**Selecting the biaxial strain in the (100) plane for a given density in MgZn2CdO4 (Pmm2)**

At which biaxial strain in the (100) plane does the density of MgZn2CdO4 (Pmm2) come to 5.750 g/cm³, within a tolerance of 0.008 g/cm³? Calculations with LDA, carried out in GPAW 26.7.0, are used to answer this. Runs were possible at -3, -2, -1 and 0 % only, and the discussion below is confined to these settings.

The first calculation, at 0 %, gives 5.644 g/cm³. At -1 %, the calculation gives 5.697 g/cm³. This setting was selected because the preceding value was too low and because stretching a crystal usually lowers its density. Drawing a straight line through the two most recent results, the target would be met at approximately -2.0 %. The calculation is therefore made at -2 %, the nearest available setting, and gives 5.750 g/cm³. This is sufficiently close to the target value of 5.750 g/cm³, and the search ends here.